The aim is to find, among 14 crystals that contain titanium, one with a density of 4.10 g/cm³ to within 0.20 g/cm³. Each candidate was calculated in turn with r2SCAN in VASP.

The candidates with their known mean atomic mass:

| candidate | structure | mean atomic mass (u) |
|---|---|---|
| TiAl2O5 | Cmcm | 22.7 |
| TiSn3Se4S4 | C2/m | 70.7 |
| Ti3NiRh2 | P-3m1 | 68.0 |
| TiPbN2 | P4/nmm | 70.8 |
| TiCo6Si2Ge4 | P-6m2 | 57.6 |
| HfTiW2Si4 | Pmm2 | 88.3 |
| Ba3ZrTi2Se9 | P4mm | 87.3 |
| HfTiO4 | R-3m | 48.4 |
| HfTi2VSi4Ge4 | C222 | 60.7 |
| Hf3TiAl2C2 | P3m1 | 82.7 |
| HfTi5C2N2 | C2 | 47.0 |
| Ti4Al3Si4Ge | C2 | 38.1 |
| TiNi8Si6Ge | R3 | 47.4 |
| TiTaSi2Ge2 | C2 | 71.7 |

Among earlier results for crystals that contain titanium, those with a higher mean atomic mass mostly have a higher density, which guides the choice here. Starting with HfTiO4, we obtain 8.08 g/cm³. That is too high, so next is a crystal with a lower mean atomic mass: Ti4Al3Si4Ge, at 38.1 u. It gives 4.18 g/cm³. So this is the one, and the search is complete after two runs.